Which of 10 crystals that contain titanium has a band gap of 4.26 eV, within 0.20 eV? The band gap is calculated for one candidate at a time with HSE06 in VASP 6.6.1. The calculations start from structures that had already been relaxed with PBEsol.

For each candidate, the mean atomic mass is already known:

| candidate | mean atomic mass (u) |
|---|---|
| TiZn2GeO6 (R3) | 34.7 |
| Zr3TiO8 (C222) | 37.5 |
| Ti3GeO8 (R3m) | 28.7 |
| ZrTi2Pb3O9 (P4mm) | 63.5 |
| TiAlRu6 (Pmm2) | 85.2 |
| ZrHfTi2O8 (P2) | 41.1 |
| TiCdAs2 (R3m) | 77.5 |
| TiSi2C3 (P6_3mc) | 23.3 |
| MgTiO3 (R-3) | 24.0 |
| BaTiFe2O6 (R3) | 39.3 |

The choice is guided by a trend seen in earlier results for crystals that contain titanium: those with a higher mean atomic mass mostly show a smaller band gap.

First, TiCdAs2 is calculated. Its band gap is 0.78 eV. Since the value is too low, the search turns to a lower mean atomic mass, choosing TiZn2GeO6 (34.7 u). It gives 4.32 eV. Since the value is within the tolerance, this crystal is the answer, and no further crystals need to be checked.